Aim: find the share of I replaced by Br at which RbI (rock salt) has a band gap of 3.78 eV, within 0.02 eV. The runs use optB88-vdW in CP2K. Worth bearing in mind that runs are limited to 0, 25, 50, 75 and 100 %.

We begin at 50 %, which gives 3.88 eV. As the value is too high and a single run gives no direction, the next run is at 25 %. It comes out at 3.84 eV. Going the right way, though not yet far enough. At 0 % the result is 3.79 eV. Inside the tolerance, so no further runs are needed. Three runs in all.

All runs so far, in the order they were made:

```
share replaced (%)  band gap (eV)
50                           3.88
25                           3.84
0                            3.79
```